### Search for a wanted mean nearest-neighbour distance among crystals that contain germanium

The goal is a mean nearest-neighbour distance of 2.453 Å, within 0.010 Å, and the candidates are 11 crystals that contain germanium. Calculations with vdW-DF3-opt1 in Quantum ESPRESSO are done for one candidate at a time. Below is a table of the candidates and their known mean atomic mass.

```json
[
  {"candidate": "Zr2TaGe6 (C222)", "mean atomic mass (u)": 88.80},
  {"candidate": "W4Si3Ge5 (Imm2)", "mean atomic mass (u)": 98.56},
  {"candidate": "TiMnIrGe (F-43m)", "mean atomic mass (u)": 91.91},
  {"candidate": "ZrNiGe2 (P4/nmm)", "mean atomic mass (u)": 73.79},
  {"candidate": "NiGe2 (fluorite)", "mean atomic mass (u)": 67.98},
  {"candidate": "W4Si7Ge (Imm2)", "mean atomic mass (u)": 83.72},
  {"candidate": "LaAlGe (P-6m2)", "mean atomic mass (u)": 79.51},
  {"candidate": "Ga2GeSe (I-42d)", "mean atomic mass (u)": 72.76},
  {"candidate": "Ni2SiGe (P2_1)", "mean atomic mass (u)": 54.53},
  {"candidate": "ScGeBiTe4 (I-4m2)", "mean atomic mass (u)": 119.57},
  {"candidate": "W4SiGe7 (Imm2)", "mean atomic mass (u)": 105.99}
]
```

Since earlier results for crystals that contain germanium mostly pair a higher mean atomic mass with a larger mean nearest-neighbour distance, the mean atomic mass of each candidate serves as a guide to its mean nearest-neighbour distance.

The first candidate is ZrNiGe2, and its mean nearest-neighbour distance comes out at 2.557 Å. That is too high. A candidate with a lower mean atomic mass is needed, so Ni2SiGe (54.53 u) comes next and gives 2.355 Å. From the last two results, a straight line reaches the target at a mean atomic mass of roughly 63.87 u. The remaining candidate closest to this is NiGe2, at 67.98 u, and it gives 2.449 Å. This is the crystal the search was looking for.